Goal for CaSi2 (R-3m): find the pressure that gives a volume per atom of 21.267 Å³, to within 0.060 Å³. Runs are done in the unnamed code at the PBEsol level. Calculations are limited to 0, 1, 2 and 4 GPa.

Run 1, at 0 GPa, yields 21.879 Å³. Pressure lowers the volume per atom. With the value too high, that points to 1 GPa as the next setting. Result: 21.557 Å³.

Straight-line estimate: 1.9 GPa. The run at 2 GPa, nearest to it, yields 21.257 Å³. This meets the target of 21.267 Å³. Search ends.